**Finding the strain along [010] under uniaxial stress that gives CuAuSn8 (C222) a wanted transverse strain**

For CuAuSn8 (C222), we look for the strain along [010] under uniaxial stress that brings the transverse strain to -0.615 %, within 0.060 %. Each setting is calculated with vdW-DF-cx, using SIESTA. The calculations are limited to -1.6, -0.8, +0.8 and +1.6 %, and no other settings are possible.

Run 1 is at +0.8 %. It gives -0.298 %. Current value: too high. Because a crystal that is stretched in one direction usually shrinks across it, the search moves toward +1.6 %. Result: -0.595 %. The result falls within the tolerance. No further runs are needed.